At which pressure does the mean nearest-neighbour distance of TaGaNi3Cu3 (Pmmm) reach 2.4703 Å, within 0.0020 Å? I answer this question with calculations using PBEsol in VASP. The available data are limited to the settings 0, 4, 8 and 12 GPa.

The run at 0 GPa, with which I began, gives 2.4878 Å.

The value so far is too high. Since pressure usually brings the atoms closer together, I move to 8 GPa, which gives 2.4549 Å.

A linear estimate from the last two results places the target near 4.3 GPa. I therefore ran at 4 GPa, the closest setting available, which gives 2.4705 Å.

The result falls within the tolerance, and three runs were enough to reach it.